The question is which biaxial strain in the (010) plane brings the volume per atom of ZrTi3O8 (P2/m) to 10.765 Å³, within 0.020 Å³. Each run uses SevenNet-l3i5+D3(BJ) in SevenNet 0.13.0. Only the settings -3, -2, -1 and 0 % are available for runs.

At 0 %, the result is 11.153 Å³. The value so far is too high. Since stretching a crystal usually gives it more volume, the next run uses -2 %, which gives 10.891 Å³. A straight line through the last two runs reaches the target at about -3.0 %. The nearest available setting, -3 %, gives 10.763 Å³. This is within tolerance of the target, 10.765 Å³, and the search ends after three runs.